## Biaxial strain in the (100) plane as a control parameter for the volume per atom of Zn5CdSe3S3 (Cm)

Calculations at the Stillinger-Weber level with LAMMPS were used to find the biaxial strain in the (100) plane for which the volume per atom of Zn5CdSe3S3 (Cm) equals 21.76 Å³ to within 0.06 Å³. No runs are possible at settings other than -1.5, 0, +1.5 and +3 %.

The first calculation, performed at +1.5 %, yielded 22.56 Å³. The value obtained so far was too high. Since stretching a crystal usually gives it more volume, the search moved to -1.5 %, which gave 21.75 Å³. The deviation from the target of 21.76 Å³ is smaller than the tolerance, and the search was stopped at this point. Interpolation between the runs places a value of exactly 21.76 Å³ at about -1.46 %.